This search concerns 9 crystals that contain tellurium, of which one with a minimum direct gap within 0.1 eV of 2.1 eV is to be found. Each candidate is evaluated separately in GPAW with local orbitals with PBE. These calculations start from structures relaxed with a different method, r2SCAN.

For guidance, the mean atomic mass of every candidate, known in advance, is tabulated below.

```
candidate,mean atomic mass (u)
Zn4TeSe3 (P-43m),78.3
SnPb2Te2Se (Imm2),144.5
Be4TeSe3 (P-43m),50.1
SnPb3Te4 (P4/mmm),156.3
PbTe (rock salt),167.4
Sc2GeTe2Se2 (I-4m2),82.2
Pb3Te2S (I4/mmm),151.5
ZnCd2TeSe2 (P3m1),96.0
Mg4TeSe3 (P-43m),57.7
```

For crystals that contain tellurium, earlier results indicate that the minimum direct gap is mostly smaller where the mean atomic mass is higher. The candidates are chosen on this basis. Sc2GeTe2Se2 was calculated first and yielded 0.5 eV. Being below the target, the result points to a lower mean atomic mass. For Be4TeSe3 (mean atomic mass 50.1 u), the calculation gave 3.6 eV. A straight line through the last two results put the target at a mean atomic mass of about 65.6 u. Of the remaining candidates, Mg4TeSe3 came nearest (57.7 u) and gave 2.1 eV. This crystal reproduces 2.1 eV within the tolerance and is therefore the one that was looked for.